### Selecting from crystals that contain niobium by Young's modulus

We searched 13 crystals that contain niobium for one with a Young's modulus of 205.2 GPa, within 10.0 GPa. Each candidate was calculated in turn with PET-OMat-S in UPET 0.3.1.

For each candidate, the formation energy is known from earlier calculations, as shown in the following table.

```
candidate   structure  formation energy (eV/atom)
NbWMo2           C2/m                      -0.056
Hf2Nb2CN3          Pm                      -1.294
Ta5Nb2WC6          Pm                      -0.473
Nb3WC2             Cm                      -0.409
HfNb2WN4         P2/m                      -0.879
Nb2CrMo3         R-3m                       0.079
TaNb4P5          C2/m                      -0.580
Nb8AlNi2Si       P422                      -0.259
Ta2NbCN2         Amm2                      -0.886
HfTiNbN3        P-3m1                      -1.511
Nb3Co6AgW3         Cm                       0.049
TiNbSi2          Pmmm                      -0.437
ZrTaNbN3         Amm2                      -1.319
```

For crystals that contain niobium, earlier results show that the Young's modulus is mostly lower where the formation energy is higher. The search made use of this.

The first calculation, for Nb2CrMo3, gives 119.6 GPa. The value is too low. The next candidate, Nb3WC2, has a lower formation energy of -0.409 eV/atom and gives 264.1 GPa. A straight line through the last two results puts the target at a formation energy of about -0.210 eV/atom. Of the remaining candidates, Nb8AlNi2Si comes nearest (-0.259 eV/atom). It gives 202.6 GPa. The result is within the tolerance, so the search ends with this crystal after three runs.